# Search for the share of Si replaced by Hf that gives Si2GeN4 (P2_1/m) a target density

The question is at which share of Si replaced by Hf the density of Si2GeN4 (P2_1/m) reaches 5.6 g/cm³, within 0.2 g/cm³. Calculations with PET-MAD-S 1.6+D3(BJ) in UPET answer it. Only the settings 0, 25, 50, 75 and 100 % are available for runs.

The first setting is 75 %. It yields 7.0 g/cm³. The value is too high. A single run cannot show the direction. So a second run is made at 25 %, giving 5.2 g/cm³. The results at 25 % and 75 % enclose the target. So 50 %, which lies between them, is tried next. It gives 6.2 g/cm³. The search ends without a match. The target, 5.6 g/cm³, falls between the results for 25 % and 50 %. These two settings are adjacent. Neither lies within the tolerance. The best result is 5.2 g/cm³, obtained with 25 %. Interpolating linearly gives about 35 %.

Below, the runs are listed in the order in which they were carried out.

| share replaced (%) | density (g/cm³) |
|---|---|
| 75 | 7.0 |
| 25 | 5.2 |
| 50 | 6.2 |